The question is at what biaxial strain in the (001) plane the minimum direct gap of In2CdO4 (spinel) equals 0.84 eV, give or take 0.01 eV. Each run is a PBE calculation in VASP 6.6.1. The choice is limited to 0, +0.8, +1.6 and +2.4 %. Settings in between can't be run.

We start at 0 % and get 0.96 eV. We started at the end of the range, and the result came out too high. That leaves settings on one side only. Next is +0.8 %, which gives 0.93 eV. That was the right way, though not far enough. A run further on, at +1.6 %, gives 0.89 eV. The linear estimate from the last two runs is about +2.60 %. The closest available setting is +2.4 %, and it gives 0.84 eV. That is within the tolerance, so the search stops here.